At which pressure does the minimum direct gap of ScInO3 (R3c) come to 3.316 eV? The tolerance is 0.020 eV. To answer this, I ran PBEsol calculations in GPAW 26.7.0. The set of possible settings is 0, 5, 10, 15 and 20 GPa, and no others can be run.

A first run is made at 5 GPa. It gives 2.988 eV. So far the value is too low. A single run cannot show the direction. The next run is at 0 GPa. It gives 2.837 eV. The last two runs define a straight line. This line reaches the target at roughly 15.9 GPa. The run at the nearest setting, 15 GPa, gives 3.232 eV. A straight line through the last two runs reaches the target at about 18.2 GPa. The nearest available setting is 20 GPa. It gives 3.328 eV. This result is within the tolerance of the target. The search ends here.

The table below lists all runs described above, in the order they were made.

| pressure (GPa) | minimum direct gap (eV) |
|---|---|
| 5 | 2.988 |
| 0 | 2.837 |
| 15 | 3.232 |
| 20 | 3.328 |